This section determines the strain along [110] under uniaxial stress at which the uniaxial stress of NiCu2Ag (I-4m2) reaches -3.09 GPa, within 0.40 GPa. The question is answered by calculations with r2SCAN in VASP. Only the settings -2.4, -1.2, +1.2 and +2.4 % are accessible to calculation.

An initial calculation at +1.2 % yields 1.35 GPa.

The result so far is too high. The relation that more stretching needs more tensile stress determines the side on which the search continues, and the calculation at -1.2 % yields -1.77 GPa.

The last two runs, joined by a straight line, indicate the target at roughly -2.2 %. The closest setting that can be used is -2.4 %, where the result is -4.00 GPa.

Although the results for the adjacent settings -2.4 % and -1.2 % enclose the target of -3.09 GPa, both lie outside the tolerance. Of the two, -2.4 % gives the closer value, -4.00 GPa. On a linear interpolation the target would be reached at about -1.9 %.

For reference, the runs are tabulated below in the order of their execution.

| strain (%) | uniaxial stress (GPa) |
|---|---|
| 1.2 | 1.35 |
| -1.2 | -1.77 |
| -2.4 | -4.00 |